### A target change in volume per atom among antimony-doped crystals

Which of 14 antimony-doped crystals has a change in volume per atom of 0.412 %? A deviation of up to 0.100 % is accepted. The change in volume per atom is computed with PBEsol in VASP, for one crystal after another. The table below gives the known distance to the site's neighbours of each candidate. The values are taken from earlier calculations.

\begin{tabular}{lrrr}
\hline
candidate & crystal structure & defect & mean distance to neighbours (Å) \\
\hline
Ni3Sn2S2 & R-3m & Sb-doped, cell of 28 atoms & 2.74 \\
NiPt4Mo2Si5 & Pm & Sb-doped, cell of 24 atoms & 2.69 \\
CoNi3Si2 & Pmc2\_1 & Sb-doped, cell of 24 atoms & 2.51 \\
Sc5Pb3 & P6\_3/mcm & Sb-doped, cell of 32 atoms & 3.14 \\
ZnHgTeS & Pmm2 & Sb-doped, cell of 32 atoms & 2.64 \\
Ge & P6\_3/mmc & Sb-doped, cell of 36 atoms & 2.65 \\
Au2Pb & cubic Laves & Sb-doped, cell of 24 atoms & 3.31 \\
Zn2Hg2SeS3 & P3m1 & Sb-doped, cell of 32 atoms & 2.57 \\
CoRuSi & P-62m & Sb-doped, cell of 27 atoms & 2.61 \\
Ba2TiSnO6 & Fm-3m & Sb-doped, cell of 40 atoms & 2.04 \\
ZnCd2HgSe3S & Pm & Sb-doped, cell of 32 atoms & 2.69 \\
KLiSnN2 & P-4m2 & Sb-doped, cell of 30 atoms & 2.06 \\
SiGe3 & R3m & Sb-doped, cell of 28 atoms & 2.62 \\
Se & P3\_221 & Sb-doped, +1.6\% biaxial strain in the (0001) plane, cell of 27 atoms & 2.67 \\
\hline
\end{tabular}

Among antimony-doped crystals, a larger distance to the site's neighbours mostly goes with a smaller change in volume per atom. The search uses this to choose the next candidate.

Candidate one is Sb-doped CoRuSi. It yields 3.108 %. Since the value is too high, the next crystal needs a larger distance to the site's neighbours. Sb-doped Au2Pb has a distance to the site's neighbours of 3.31 Å. Its calculated value is -0.441 %. The last two results define a straight line in distance to the site's neighbours. This line meets the target near 3.14 Å. Sb-doped Sc5Pb3 is nearest to that, at 3.14 Å, and gives -0.524 %. The result for Sb-doped Sc5Pb3 moved away from the target, against the rule of thumb. So the distance to the site's neighbours is not all that counts. The search continues. Since the value is too low, the next crystal needs a smaller distance to the site's neighbours. Sb-doped Ni3Sn2S2 has a distance to the site's neighbours of 2.74 Å. Its calculated value is 0.134 %. This result is too low. The next candidate therefore has a smaller distance to the site's neighbours. It is Sb-doped Se, with a distance to the site's neighbours of 2.67 Å. Its result is 0.421 %. The sought crystal has been found. No further candidates are checked.